## Selecting among vanadium-doped crystals that contain aluminium by change in volume per atom

Which of 8 vanadium-doped crystals that contain aluminium has a change in volume per atom of −1.4 %, within 0.1 %? The candidates were calculated one at a time with r2SCAN in VASP 6.6.1 to answer this.

Known from earlier work, the distance to the site's neighbours of each candidate appears in the table below.

```json
[
  {"candidate": "Al", "crystal structure": "I4/mmm", "defect": "V-doped, cell of 36 atoms", "mean distance to neighbours (Å)": 2.7662},
  {"candidate": "AlMoB", "crystal structure": "Cmcm", "defect": "V-doped, cell of 30 atoms", "mean distance to neighbours (Å)": 2.3003},
  {"candidate": "TiTaAl6", "crystal structure": "Cmmm", "defect": "V-doped, cell of 32 atoms", "mean distance to neighbours (Å)": 2.7768},
  {"candidate": "ZrAl", "crystal structure": "WC type", "defect": "V-doped, cell of 36 atoms", "mean distance to neighbours (Å)": 2.9382},
  {"candidate": "TaNbAl12Mo2", "crystal structure": "Pmmm", "defect": "V-doped, cell of 32 atoms", "mean distance to neighbours (Å)": 2.7604},
  {"candidate": "Ti4Nb3Al9", "crystal structure": "P4/mmm", "defect": "V-doped, cell of 32 atoms", "mean distance to neighbours (Å)": 2.7987},
  {"candidate": "AlRu", "crystal structure": "CsCl type", "defect": "V-doped, cell of 32 atoms", "mean distance to neighbours (Å)": 2.5665},
  {"candidate": "Al2SiO5", "crystal structure": "P-1", "defect": "V-doped, cell of 32 atoms", "mean distance to neighbours (Å)": 1.7805}
]
```

Earlier results for vanadium-doped crystals that contain aluminium show that those with a larger distance to the site's neighbours mostly have a smaller change in volume per atom, and this guided the choice of candidates.

1. Starting with V-doped AlRu, the calculation yields 0.0 %.
2. Since the result lies above the target, the next candidate has a larger distance to the site's neighbours. It is V-doped ZrAl, at 2.9382 Å, and it gives −1.4 %.

This is the crystal the search was looking for, so no further candidates were examined.